Selection of a crystal with a chosen net spin moment per atom from crystals of space group P-6m2

This search runs through 11 crystals of space group P-6m2 to find a net spin moment per atom of 0.59 μB, allowing 0.03 μB. Calculations with LDA in Quantum ESPRESSO are done for one crystal at a time. Relaxation of the structures was done separately, with PBEsol, before the present calculations.

Earlier calculations give the density of states near the Fermi level for every candidate. The values are as follows.

| candidate | DOS within 0.2 eV of the Fermi level (states/eV per atom) |
|---|---|
| V2SbTe | 0.9 |
| MnGa2SiO6 | 0.2 |
| Ti2Ta3N5 | 0.5 |
| Fe2SbTe | 0.8 |
| La2MoN2O2 | 0.5 |
| CoNi2Cu | 1.2 |
| CoNi2Pd | 1.2 |
| CoNi2Ru | 1.4 |
| Cr2SbTe | 0.7 |
| Ca3VAs2C | 0.7 |
| TiTa2CN2 | 0.7 |

In earlier results for crystals of space group P-6m2, the density of states near the Fermi level and the net spin moment per atom mostly rise together: a higher density of states near the Fermi level comes with a larger net spin moment per atom. The search uses this.

The calculation for CoNi2Ru, the first candidate, yields 0.65 μB.

To bring the value down, a candidate with a lower density of states near the Fermi level is taken: CoNi2Cu, at 1.2 states/eV per atom. The result is 0.70 μB.

CoNi2Cu does not follow the expected trend, since its result lies further from the target. The density of states near the Fermi level is not the only influence. The search is continued. A value above the target calls for a lower density of states near the Fermi level. The choice is V2SbTe, whose density of states near the Fermi level is 0.9 states/eV per atom, and its result is 0.73 μB.

Contrary to the expected tendency, V2SbTe lies further from the target than before. The density of states near the Fermi level alone does not decide the outcome, and the search goes on. Since the value is too high, the search moves to a lower density of states near the Fermi level. Fe2SbTe, with 0.8 states/eV per atom, gives 0.58 μB.

The result matches the target of 0.59 μB within the tolerance. This crystal is the one looked for.